Searching films with (11-20) faces for a crystal of given ionisation energy

I looked for a crystal among 10 films with (11-20) faces whose ionisation energy is 5.430 eV to within 0.070 eV, computing one at a time with r2SCAN in the unnamed code. Geometries come from an earlier relaxation with LDA.

Previous calculations provide the band gap for each candidate, listed below.

| candidate | crystal structure | film | band gap (eV) |
|---|---|---|---|
| Ga2AsP(11-20) | R3m | 3.9 Å | 1.94 |
| Al2InBSb4(11-20) | R3m | 10.5 Å | 0.50 |
| SiGe3(11-20) | R3m | 11.8 Å, H-capped | 1.15 |
| Hg2AsI(11-20) | R3m | 6.7 Å | 1.87 |
| Ga5AsP2N2(11-20) | R3m | 7.2 Å | 1.35 |
| In2S3(11-20) | R-3 | 6.5 Å | 2.16 |
| MgSnTeS(11-20) | R3m | 6.1 Å | 1.71 |
| Zr2SN2(11-20) | P6_3/mmc | 5.4 Å | 1.73 |
| MgSnN2(11-20) | R3m | 8.4 Å | 0.46 |
| MgSiO3(11-20) | R-3 | 7.1 Å | 4.34 |

Among films with (11-20) faces, those with a larger band gap have mostly had a higher ionisation energy in earlier results. That guides which candidate to try.

1. Ga2AsP(11-20) goes first and gives an ionisation energy of 5.588 eV.
2. Since the value is too high, the next candidate is Zr2SN2(11-20), whose band gap is smaller (1.73 eV). Result: 6.441 eV.
3. The result of Zr2SN2(11-20) moved away from the target, so the band gap is only part of the picture. Since the value is too high, the next candidate is MgSnN2(11-20), whose band gap is smaller (0.46 eV). Result: 5.124 eV.
4. A straight line through the last two results puts the target at a band gap of about 0.76 eV. Closest among those left is Al2InBSb4(11-20) (0.50 eV), which gives 4.683 eV.
5. That went against the rule of thumb: Al2InBSb4(11-20) is further from the target, so more than the band gap matters. As the value fell short of the target, Ga5AsP2N2(11-20), whose band gap is larger at 1.35 eV, was calculated next and gave 5.427 eV.

That is the one, so no further candidates need to be checked.